### Searching crystals that contain tin for a chosen mean nearest-neighbour distance

The task is to find which of 12 crystals that contain tin has a mean nearest-neighbour distance of 2.7515 Å, within 0.0300 Å. We shall calculate the mean nearest-neighbour distance with PBEsol in the unnamed code, taking one candidate after another. Before we start, here is the mean atomic mass of each candidate, which is known in advance.

```
candidate            structure  mean atomic mass (u)
SnSeS                     Imma                  76.6
Ni4Pt4Ge3Sn5                Pm                 114.2
GeSn2C                   P-4m2                  80.5
Si3Sn4Pb9                 P3m1                 151.5
RbSnI3        cubic perovskite                 117.0
Cu3Au3Sn2                 R-3m                 127.4
CdSnO2                    P4mm                  65.8
Si4SnC5                     Cm                  29.1
Si5Sn3                    Pmm2                  62.1
Cu2AgSn                 Pmn2_1                  88.4
Sn4Te3S5                   R3m                  84.8
GeSnO4                  P2_1/c                  42.6
```

In earlier results for crystals that contain tin, the mean atomic mass and the mean nearest-neighbour distance mostly rise together, with a higher mean atomic mass going with a larger mean nearest-neighbour distance. This tells us which candidate to pick.

We start with Si5Sn3, whose mean nearest-neighbour distance comes out as 2.4696 Å. Too low. Following the rule of thumb, we move to a higher mean atomic mass and try Cu2AgSn (88.4 u), which gives 2.6976 Å. Since the value is too low, we look for a higher mean atomic mass. Ni4Pt4Ge3Sn5 has 114.2 u, and its result is 2.5283 Å. Against the rule of thumb, Ni4Pt4Ge3Sn5 takes us further from the target. This shows that mean atomic mass is not the only thing that matters, but we continue. We are below the target, so we go to Cu3Au3Sn2, whose mean atomic mass is higher at 127.4 u. This gives 2.6426 Å. A straight line through the last two results puts the target at a mean atomic mass of about 140.0 u. Of the crystals left, Si3Sn4Pb9 comes nearest, with 151.5 u, and it gives 2.7720 Å. That falls within the tolerance, so the search among the crystals is complete.